Selecting from crystals of three elements by volume per atom

The target is a volume per atom of 13.1 Å³, within 0.7 Å³, among 11 crystals of three elements. Each candidate is calculated separately with PBE+D3(BJ) in CP2K. The candidates and their known mean atomic mass are as follows:

| candidate | structure | mean atomic mass (u) |
|---|---|---|
| K8SeS3 | Pm-3m | 41 |
| LiAgS | half-Heusler | 49 |
| GaB4P5 | Cm | 27 |
| Cu3AsS4 | Pmn2_1 | 49 |
| Hg2AsBr | P3m1 | 139 |
| AlB7N8 | Imm2 | 13 |
| SiGe3Sn2 | Cm | 81 |
| Bi3Te2S | P-3m1 | 152 |
| Al5Sb3As2 | I-4m2 | 65 |
| Hg2AsBr | R-3m | 139 |
| Na3SbSe4 | I-43m | 63 |

In earlier results for crystals of three elements, mean atomic mass and volume per atom mostly rise together, a higher mean atomic mass coming with a larger volume per atom. The next candidate is chosen accordingly.

For K8SeS3, the first candidate, the volume per atom is 33.8 Å³.

The value is too high, so AlB7N8 is tried next for its lower mean atomic mass of 13 u. It gives 9.5 Å³.

Linear estimate from the last two results: a mean atomic mass of about 17 u. Next is GaB4P5, nearest at 27 u, giving 12.9 Å³.

The search therefore ends here with the crystal sought.